Here the question is which of 9 crystals of the CdI2 type gives a bulk modulus of 25.31 GPa. A deviation of 1.00 GPa is allowed. The bulk modulus is calculated candidate by candidate, using PET-OMat-S+D3(BJ) in UPET.

The volume per atom of every candidate is known from earlier calculations. Here they are.

```
candidate  volume per atom (Å³)
ZrSe2                      24.4
SiS2                       18.0
SiO2                        9.3
MgBr2                      26.3
HfSe2                      24.3
VBr2                       24.7
BaCl2                      36.9
MgI2                       33.5
SiSe2                      21.4
```

The choice is guided by earlier results. In crystals of the CdI2 type, the volume per atom and the bulk modulus mostly move in opposite directions. A larger volume per atom points to a lower bulk modulus. First comes BaCl2. Its result is 16.01 GPa. That is too low. So the next crystal should have a smaller volume per atom. The choice is MgI2, with a volume per atom of 33.5 Å³. It gives 17.95 GPa. Draw a straight line through the last two results. It reaches the target near a volume per atom of 20.6 Å³. The closest remaining candidate is SiSe2, with 21.4 Å³. Its result is 52.13 GPa. The value is too high. The next crystal, MgBr2, has a larger volume per atom: 26.3 Å³. It gives 25.60 GPa. The search ends here. This crystal is the one sought.